Electronic permittivity of KNbO3 (R3m) as a function of biaxial strain in the (11-20) plane

PBEsol calculations with the unnamed plane-wave code locate the biaxial strain in the (11-20) plane giving KNbO3 (R3m) an electronic permittivity of 5.253 (tolerance 0.020). The accessible settings are restricted to -2, -1, 0, +1 and +2 %.

Starting at 0 % gives 5.521. The result lies above the target. To find the direction, we calculate at +2 % and obtain 5.264. This is within tolerance, and the search ends.